### Finding the biaxial strain in the (11-20) plane that gives MgO (P6_3/mmc) a target volume per atom

Here I determine, with rigid-ion Morse calculations in LAMMPS 22 Jul 2025, the biaxial strain in the (11-20) plane at which MgO (P6_3/mmc) has a volume per atom of 11.19 Å³ within 0.01 Å³. I can give results for -2.4, -1.6, -0.8 and 0 % only, since these are the settings at which runs are possible.

My first run is at 0 % and yields 11.30 Å³.

The last result was too high. Since stretching a crystal usually gives it more volume, the target lies toward -0.8 %, and that run gave 11.24 Å³.

The last two runs, joined by a straight line, point to about -1.47 %. I take -1.6 % as the nearest setting and obtain 11.19 Å³.

The run at -1.6 % gives 11.19 Å³ and meets the target of 11.19 Å³, after three runs in all.